# Candidates from crystals that contain hydrogen for a required minimum direct gap

Search over 12 crystals that contain hydrogen for a minimum direct gap of 4.0 eV, to within 0.1 eV. Calculations: HSE06@PBE in GPAW 26.7.0, one crystal at a time. Structures were relaxed beforehand with r2SCAN.

Before starting, the mean atomic mass of each crystal is available, as follows.

```
candidate  structure  mean atomic mass (u)
NaLi3H4         Pmmm                   6.0
Cs2HI         P4/mbm                  98.4
CsMgBiH6        P3m1                  41.4
CaGeH2O4       I-42d                  22.3
AlHO2           Pa-3                  15.0
NaHSO4        P2_1/c                  17.2
SrAlSnH         P3m1                  58.6
HfTeH2O6         R-3                  40.4
NaSb3H2O9        P-1                  35.6
GaHO2           Pnnm                  25.7
LiH2N            I-4                   5.7
GaHO2          P2_13                  25.7
```

Guide for the search: among crystals that contain hydrogen, the mean atomic mass and the minimum direct gap have mostly moved in opposite directions in earlier results, a higher mean atomic mass going with a smaller minimum direct gap.

1. The first crystal calculated is GaHO2 (Pnnm), giving 5.1 eV.
2. Going to a higher mean atomic mass because the value is too high: CsMgBiH6, mean atomic mass 41.4 u, result 4.1 eV.

Match found: this is the crystal that was looked for. Search closed.